Of 12 crystals that contain silver, one is sought whose volume per atom is 14.40 Å³, within 0.70 Å³. Runs use rev-vdW-DF2 in Quantum ESPRESSO 7.5, one candidate after another.

The mean atomic mass of each candidate is already known and is listed below.

```
candidate	mean atomic mass (u)
CuAgCl2 (P4/mmm)	60.6
NaAgCl2 (P4/mmm)	50.4
AgC12 (P6/mmm)	19.4
In5Cu2Ag5 (P3m1)	103.4
Ag2PbBiI (P3m1)	151.8
InAgB2C2 (P-3m1)	44.7
NbAg3P2Cl2 (Fmm2)	68.7
Ag2PbAsI (P3m1)	125.0
CuAgB2C2 (P-3m1)	36.2
AgF2 (Pbca)	48.6
AgPO3 (R3m)	37.4
AgBiP2Se6 (R-3)	85.3
```

For crystals that contain silver, earlier results link a higher mean atomic mass with a larger volume per atom in most cases. That trend steers the choice of candidate. For AgPO3, the first candidate, the volume per atom is 13.68 Å³. That is too low, so next comes a crystal with a higher mean atomic mass: AgF2, at 48.6 u. It gives 14.10 Å³. Having found the crystal that meets the target, the search stops after two runs.